Using Quantum ESPRESSO 7.5 with WC, I determine which of 9 crystals of the NiAs type has a density of 15.92 g/cm³, to within 0.30 g/cm³, by calculating one candidate after another.

I use the known mean atomic mass of each candidate, given in this table:

| candidate | mean atomic mass (u) |
|---|---|
| BAs | 42.87 |
| IrPb | 199.71 |
| PbTe | 167.40 |
| PbSe | 143.09 |
| PtSn | 156.90 |
| SiGe | 50.36 |
| RhPb | 155.06 |
| NbTe | 110.25 |
| CdAu | 154.69 |

Guide for the search: among crystals of the NiAs type, earlier results show that a higher mean atomic mass mostly comes with a higher density.

Run 1: PtSn, with a density of 12.87 g/cm³. With the result below the target, I go to a higher mean atomic mass and calculate IrPb (199.71 u). It gives 15.95 g/cm³. With this crystal the target is met, and I end the search after two runs.